At which biaxial strain in the (010) plane does the density of BiSb3Te6 (R3m) reach 6.62 g/cm³, within 0.03 g/cm³? We answer this with calculations using PBE+D3(BJ) in VASP. The available settings are 0, +1.5, +3 and +4.5 %. Values between them cannot be run.

The first run, at 0 %, gives 6.95 g/cm³. The next run uses +3 % and gives 6.68 g/cm³. This choice follows from two facts: the value so far is too high, and stretching a crystal usually lowers its density.

Continuing in the same direction, we run at +4.5 %. The result is 6.53 g/cm³. The target of 6.62 g/cm³ lies between the results of +3 % and +4.5 %. These two settings are neighbours, so there is nothing left to try between them, and neither result is within the tolerance. The closer result belongs to +3 %, at 6.68 g/cm³. By linear interpolation, the target would be reached at about +3.6 %.